The target is a density of 5.29 g/cm³ for Ga2SbAs (P-4m2). A deviation of up to 0.01 g/cm³ is acceptable. We change the biaxial strain in the (001) plane and calculate with PBEsol in VASP 6.6.1. Keep in mind that only a few settings are available. They are 0, +1, +2 and +3 %.

Our starting point is 0 %. There the calculation gives 5.46 g/cm³.

The current value is too high. Here the physics helps, since stretching a crystal usually lowers its density. The next setting is therefore +2 %. It gives 5.35 g/cm³.

A linear estimate from the last two runs points to about +3.1 %. We cannot use that exact value. The closest setting is +3 %, and it gives 5.30 g/cm³.

The result is close enough to the target of 5.29 g/cm³. We can stop the search now.